## Protocol: the shear strain ε_xy needed for a target energy above the undeformed crystal of HgTe (zinc blende)

I want to find the shear strain ε_xy at which HgTe (zinc blende) has an energy above the undeformed crystal of 2.0 meV/atom, within 0.2 meV/atom. For this, I run LDA calculations in the unnamed code. The set of settings I can compute is fixed to +0.29, +0.57, +0.86, +1.14, +1.43, +1.71 and +2 %, and no other setting can be checked.

Run 1 is at +1.14 %. It gives 1.2 meV/atom. The last run left the value too low. Given that the energy rises as the crystal is deformed further, the next setting should be +2 %. With it I get 3.7 meV/atom.

The results at +1.14 % and +2 % bracket the target. Next I take +1.71 %, between the two, with a result of 2.7 meV/atom. With the target between the values at +1.14 % and +1.71 %, the next run is at +1.43 %. It yields 1.9 meV/atom. This is within the tolerance, so I stop here.

The following table records each of the runs above, in the order in which they were made.

```
strain (%)  energy above the undeformed crystal (meV/atom)
1.14                                                   1.2
2                                                      3.7
1.71                                                   2.7
1.43                                                   1.9
```